At which biaxial strain in the (111) plane does the minimum direct gap of ZnS (zinc blende) come to 2.03 eV, within 0.01 eV? This is answered with calculations in Elk 10.4.9, using PBEsol. The structures used here were not relaxed with the same method. Their relaxation had been done with r2SCAN. The only settings that can be computed are -0.5, 0, +0.5 and +1 %.

A first calculation at +0.5 % yields 1.95 eV. The value so far is too low. The direction of change is not yet known. A run at +1 % is made to find it. It gives 1.89 eV. Drawing a straight line through the last two results gives about -0.17 % for the target. The nearest setting available is 0 %. It yields 2.01 eV. The last step helped but did not go far enough. The next run, at -0.5 %, goes further. It gives 2.03 eV. This is within the tolerance of the target. The search stops here.

Here is the complete list of runs described above. They appear in the order in which they were carried out.

| strain (%) | minimum direct gap (eV) |
|---|---|
| 0.5 | 1.95 |
| 1 | 1.89 |
| 0 | 2.01 |
| -0.5 | 2.03 |